# Selecting from sheets that contain indium by minimum direct gap

The search covers 8 sheets that contain indium and looks for a minimum direct gap of 0.9 eV ± 0.1 eV. Each candidate gets its own PBEsol+D3 calculation in SIESTA 5.4.2. The table lists the mean nearest-neighbour distance of every candidate, taken from earlier calculations.

| candidate | form | mean nearest-neighbour distance (Å) |
|---|---|---|
| GaInSe2 | single layer | 2.57 |
| GaInS2 | single layer | 2.44 |
| In3Se2S | single layer | 2.59 |
| GaInTe2 | parallel, Te over Te | 2.68 |
| In4Se3S | 2 layers | 2.61 |
| InSe | 3 layers | 2.65 |
| InS | 3 layers | 2.56 |
| In2TeSe | 2 layers | 2.74 |

The choice follows a trend seen in earlier results for sheets that contain indium. Those with a larger mean nearest-neighbour distance mostly have a smaller minimum direct gap.

We start with GaInS2. Its minimum direct gap comes out as 2.3 eV. Since the value is too high, we choose GaInTe2, whose mean nearest-neighbour distance is larger at 2.68 Å. Its result is 1.2 eV. The value is too high. Next comes In2TeSe, with a larger mean nearest-neighbour distance of 2.74 Å, and it gives 0.9 eV. This is the crystal sought. The search takes three runs in all.